A sequence of runs with PBE in SIESTA 5.4.2 is carried out to identify the strain along [010] under uniaxial stress at which the density of states near the Fermi level of ScNbFe2Mo2 (Imm2) equals 1.14 states/eV per atom within 0.01 states/eV per atom. The settings considered here are restricted to -1, -0.5, 0, +0.5 and +1 %.

The first run, at 0 %, yields 1.11 states/eV per atom. Since the value is too low and the direction of change is not yet known, a second calculation is carried out at −1 %, yielding 1.17 states/eV per atom.

A linear estimate from the last two runs places the target near −0.50 %. The closest setting available is −0.5 %, and it yields 1.14 states/eV per atom. The target is thus reached within the tolerance, and the search was completed after three runs.